At what shear strain between [11-20] and [1-100] does Si6Ge (R3m) reach a mean nearest-neighbour distance of 2.3505 Å, to within 0.0004 Å? Calculations with Tersoff in LAMMPS 22 Jul 2025 can settle this. The choice is limited to 0, +1.5, +3 and +4.5 %, so any answer has to be one of those.

At 0 % the result is 2.3592 Å.

Too high on the first try, and that try was already at one end of the range. So the remaining candidates all lie on one side, and the next run uses +3 %, giving 2.3546 Å.

Fitting a straight line to the last two runs suggests +5.7 %. The closest setting on offer is +4.5 %, and the result is 2.3506 Å.

That meets the target within the tolerance, and the search ends here.

Here is the full list of runs, in the order I ran them:

| strain (%) | mean nearest-neighbour distance (Å) |
|---|---|
| 0 | 2.3592 |
| 3 | 2.3546 |
| 4.5 | 2.3506 |